The aim is to find the biaxial strain in the (001) plane that gives Sr3Ru2SnO9 (Cmmm) a volume per atom of 12.719 Å³, within 0.030 Å³. This is worked out with a series of calculations using PBE in VASP. Results can be obtained for -1.5, -0.75, 0, +0.75 and +1.5 % and nothing in between.

A first calculation at 0 % yields 12.992 Å³. Physics gives a clear hint here, since stretching a crystal usually gives it more volume. As the value so far is too high, the next step is −1.5 %, which yields 12.710 Å³.

With this result inside the tolerance, the search is complete after two runs. Between the runs, an interpolation puts the exact value of 12.719 Å³ at about −1.452 %.